# Finding a crystal with a chosen formation energy among crystals of three elements

The question is which of 10 crystals of three elements has a formation energy of -1.43 eV/atom, within 0.10 eV/atom. The formation energy is calculated for one candidate at a time with PBEsol in ABINIT 10.8.3. The table below lists one value per candidate. That value is the mean nearest-neighbour distance, taken from earlier calculations.

| candidate | structure | mean nearest-neighbour distance (Å) |
|---|---|---|
| YAl5N6 | P-3m1 | 2.08 |
| ZnGa2Te4 | I-4 | 2.64 |
| HfSiO4 | P-4m2 | 1.88 |
| PtSnSe4 | Imma | 2.54 |
| CaTiO3 | cubic perovskite | 2.08 |
| Li8S3O | Pm-3m | 2.24 |
| Si3SnO8 | Pmmm | 1.80 |
| Ca2MgSe3 | Immm | 2.82 |
| YNbO4 | P-4m2 | 2.09 |
| Sr3MgO | Pm-3m | 2.84 |

Earlier results for crystals of three elements show a trend. Those with a larger mean nearest-neighbour distance mostly have a higher formation energy. This guides the choice of candidate.

For PtSnSe4, the first candidate, the formation energy is -0.38 eV/atom. The value is too high. The search moves to a smaller mean nearest-neighbour distance. For YNbO4, with 2.09 Å, the result is -3.04 eV/atom. The last two results, joined by a straight line, suggest a mean nearest-neighbour distance of about 2.36 Å. Among those left, Li8S3O (2.24 Å) is closest, and it gives -1.41 eV/atom. This result meets the target of -1.43 eV/atom. The search ends with this crystal.